# How a crystal with a target minimum direct gap is picked out from crystals that contain gallium

The task is to find which of 11 crystals that contain gallium has a minimum direct gap of 0.80 eV, within 0.09 eV. For this, the minimum direct gap of one candidate after another is calculated with SCAN, using VASP. The crystal structures used here had been relaxed beforehand with a different method, PBEsol. The table below gives the known mean atomic mass of all candidates.

```
candidate	mean atomic mass (u)
GaInAsP (Pmm2)	72.61
Ga2InBN4 (Pm)	40.14
AlGaIn2N4 (R3m)	47.80
GaN (wurtzite)	41.87
Al2GaIn2P5 (Cm)	50.82
Al2GaInN4 (P-42m)	36.82
Sc2GaBN4 (P3m1)	28.31
Sc2GaInS6 (P-6m2)	46.68
AlGa2In2As5 (Cm)	77.07
GaAgO2 (R3m)	52.40
AlGaO3 (R-3)	28.94
```

In earlier results for crystals that contain gallium, crystals with a higher mean atomic mass mostly showed a smaller minimum direct gap. Candidates are therefore picked with this trend in mind.

1. The search is started with AlGa2In2As5. Its minimum direct gap comes out as 0.50 eV.
2. The value is too low. The next candidate is therefore GaInAsP, whose mean atomic mass of 72.61 u is lower, and 0.60 eV is found for it.
3. A lower mean atomic mass should bring the value up, so GaAgO2 is chosen, with 52.40 u. Its result is 1.59 eV.

The search ends without a match. From the results obtained so far and the rule used to guide the search, the wanted crystal is expected to have a mean atomic mass between 52.40 u and 72.61 u, but none of the untried candidates falls in that range. The closest result, 0.60 eV, was obtained for GaInAsP.